Crystals that contain aluminium with a chosen effective electron mass

Search among 10 crystals that contain aluminium for an effective electron mass of 0.21 mₑ, within 0.02 mₑ. Each effective electron mass is calculated separately, with PBEsol in VASP. Each candidate has a known minimum direct gap from earlier work. The values are these:

```
candidate   structure  minimum direct gap (eV)
KAl2TlF8         Cmmm                      5.8
La2YAlO6         Amm2                      3.0
RbAlH8N4         P4/n                      3.2
ScAl2Ga2N5        R3m                      2.6
ScAl3O6            Pm                      3.3
AlInSe3            Cm                      1.1
ScAlN2         P4/mmm                      0.6
Mg2AlGa3O8       R-3m                      3.5
YAl2InN4          R3m                      1.8
AlGaIn2Te6         P1                      0.6
```

Earlier data on crystals that contain aluminium help here. Those with a larger minimum direct gap tend to have a larger effective electron mass. So the minimum direct gap points to the next candidate.

For RbAlH8N4, the first candidate, the calculation gives 0.41 mₑ.

Since the result is too high, the next candidate has a smaller minimum direct gap. This is YAl2InN4, with 1.8 eV. Its result: 0.48 mₑ.

YAl2InN4 breaks the rule of thumb. Its result lies further from the target. Other factors besides the minimum direct gap matter. The search continues. Since the result is too high, the next candidate has a smaller minimum direct gap. This is ScAlN2, with 0.6 eV. Its result: 0.20 mₑ.

That is close enough to 0.21 mₑ. This crystal is the answer.